Among 15 crystals that contain titanium, we search for one with a minimum direct gap of 1.77 eV within 0.10 eV. Candidates are computed one by one using WC in Quantum ESPRESSO 7.5. Before the present calculations, each structure was relaxed with r2SCAN.

Known values of mean atomic mass for all candidates are given in the following table.

```
candidate                  mean atomic mass (u)
HfTiO4 (Pmmm)                             48.39
BaTiO3 (cubic perovskite)                 46.64
Zr2HfTiO8 (I-42m)                         44.73
Ti3Bi4O12 (I4/mmm)                        61.66
Sr2ZrTiO6 (Pmm2)                          41.03
BaSrTi2O6 (Cm)                            41.67
Sr3HfTi2O9 (P-3m1)                        45.41
TiCoSb (half-Heusler)                     76.19
BaTiS3 (P3m1)                             56.28
Rb2TiCu2S4 (P4_2/mcm)                     52.68
TiGeO4 (F-43m)                            30.75
BaTiSe3 (P3m1)                            84.42
BaTi2SnO6 (Amm2)                          44.78
Ba2HfTiO6 (P4/mmm)                        59.70
Ba3HfTi2O9 (Amm2)                         55.35
```

Guided by earlier results for crystals that contain titanium, in which a higher mean atomic mass mostly accompanies a smaller minimum direct gap, the search picks candidates accordingly. For BaTiO3, the first candidate, the calculated minimum direct gap is 1.88 eV. Next is HfTiO4, whose mean atomic mass of 48.39 u is higher. Its result is 1.95 eV. This departure for HfTiO4 shows that mean atomic mass does not fully determine the outcome. We continue with the remaining candidates. A higher mean atomic mass is needed, and Ba3HfTi2O9 (55.35 u) is calculated next, returning 2.91 eV. With Ba3HfTi2O9, the rule of thumb based on mean atomic mass fails, and the result moves away from the target. The search continues. Since the value is too high, Ti3Bi4O12 is tried next, having a higher mean atomic mass of 61.66 u. It yields 2.21 eV. Since the value is too high, TiCoSb is tried next, having a higher mean atomic mass of 76.19 u. It yields 1.77 eV. The result matches the target of 1.77 eV, so this crystal is the one sought.